We look for the biaxial strain in the (10-10) plane that brings the volume per atom of KNbO3 (R3m) to 13.21 Å³ within 0.03 Å³, using PBEsol in CP2K. Only -2, -1, 0, +1 and +2 % are available as settings for the runs.

A first run at 0 % returns 13.05 Å³.
The current result is too low. We use the fact that stretching a crystal usually gives it more volume and choose +1 % as the next setting. This run gives 13.22 Å³.
With this run the target 13.21 Å³ is met within the tolerance. The search is complete after two runs.